The task is to find, among 11 crystals that contain aluminium, one whose density equals 4.52 g/cm³ within 0.10 g/cm³. Each candidate is calculated in turn with VASP 6.6.1 at the SCAN level. The following table gives the mean atomic mass, already known, for every candidate.

| candidate | mean atomic mass (u) |
|---|---|
| YSc3AlN5 (Cm) | 32.08 |
| InAlN2 (R3m) | 42.45 |
| Al3Ru2 (P-3m1) | 56.62 |
| Al2O3 (R-3c) | 20.39 |
| Al3GaB2N6 (P3m1) | 21.36 |
| TaAl2Ni (I4/mmm) | 73.40 |
| AlWO4 (Cmmm) | 45.80 |
| ScAl6GaN8 (C2/m) | 24.29 |
| GaAlSb2 (P-4m2) | 85.06 |
| AlSb (wurtzite) | 74.37 |
| GaAlAs2 (P4/mmm) | 61.64 |

Among crystals that contain aluminium, those with a higher mean atomic mass have mostly been found to have a higher density as well. The choice is guided accordingly.

For AlWO4, the first candidate, a density of 7.74 g/cm³ is calculated. As the value lies above the target, Al2O3 is selected, having a lower mean atomic mass of 20.39 u. It gives 4.01 g/cm³. By a straight line through the last two points, the target lies near a mean atomic mass of 23.86 u. ScAl6GaN8, with 24.29 u, comes closest and gives 4.58 g/cm³. This is the crystal that was sought, and the search ends after three runs.